# Selecting from crystals that contain aluminium by minimum direct gap

Among 12 crystals that contain aluminium, a crystal with a minimum direct gap of 3.28 eV, within 0.10 eV, was sought. Candidates were calculated one after another with PBEsol in VASP. Earlier calculations had provided the formation energy for every candidate. These values are given in the following table.

| candidate | formation energy (eV/atom) |
|---|---|
| Al2BAsP2 (I-4m2) | -0.22 |
| Y3Al2InN6 (P31m) | -1.19 |
| HfAl2PbO6 (Imm2) | -2.75 |
| AlInP2 (F-43m) | -0.36 |
| LiAlF4 (P-43m) | -3.26 |
| Y2AlGaO6 (Cm) | -2.97 |
| Y2AlN3 (R3) | -1.47 |
| Al5GaSb4P2 (Cm) | -0.19 |
| Al8Sb4AsP3 (R3m) | -0.25 |
| YAl2N3 (Immm) | -1.31 |
| YSc2AlN4 (C2) | -1.71 |
| Zn2AlAgTe4 (I-42m) | -0.34 |

Among crystals that contain aluminium, earlier results had shown that a higher formation energy was mostly accompanied by a smaller minimum direct gap. I used this to choose the next candidate. First, Y2AlGaO6 was calculated, with a result of 3.81 eV. This was too high, so a crystal with a higher formation energy was tried next: HfAl2PbO6, with a formation energy of -2.75 eV/atom. It gave 3.30 eV. With this result the crystal being looked for had been found, after two runs.